Among 11 films with (10-10) faces, we calculate the surface energy of one candidate at a time with SevenNet-l3i5 in SevenNet 0.13.0, looking for one within 0.1 J/m² of 1.4 J/m². Earlier calculations already give the mean nearest-neighbour distance of each candidate, as listed below.

<table>
<tr><th>candidate</th><th>crystal structure</th><th>film</th><th>mean nearest-neighbour distance (Å)</th></tr>
<tr><td>InAuO2(10-10)</td><td>R-3m</td><td>4.8 Å</td><td>2.0386</td></tr>
<tr><td>CdTe(10-10)</td><td>wurtzite</td><td>8.1 Å</td><td>2.8031</td></tr>
<tr><td>HfTi2N3(10-10)</td><td>P-3m1</td><td>5.3 Å</td><td>1.9804</td></tr>
<tr><td>Li5Bi(10-10)</td><td>R32</td><td>7.6 Å</td><td>2.8367</td></tr>
<tr><td>CoNi(10-10)</td><td>R-3m</td><td>3.5 Å</td><td>2.3516</td></tr>
<tr><td>Cu(10-10)</td><td>hcp</td><td>13.1 Å</td><td>2.5247</td></tr>
<tr><td>Al6SeC3S2(10-10)</td><td>P31m</td><td>15.5 Å</td><td>2.0256</td></tr>
<tr><td>Hf2TaC3(10-10)</td><td>P-3m1</td><td>8.3 Å</td><td>2.1652</td></tr>
<tr><td>FeGe(10-10)</td><td>P6/mmm</td><td>15.6 Å</td><td>2.4434</td></tr>
<tr><td>Al(10-10)</td><td>hcp</td><td>9.8 Å</td><td>2.7961</td></tr>
<tr><td>BaAu5(10-10)</td><td>P6/mmm</td><td>8.0 Å</td><td>2.8408</td></tr>
</table>

Previous results give us a rule of thumb for films with (10-10) faces. When their mean nearest-neighbour distance is larger, their surface energy is mostly lower, and this guides the choice.

Our first calculation, for BaAu5(10-10), gives 0.6 J/m². The result is below the target, so we turn to a crystal with a smaller mean nearest-neighbour distance, namely Cu(10-10) (2.5247 Å), which gives 1.4 J/m². That settles it: this crystal is the one we were after.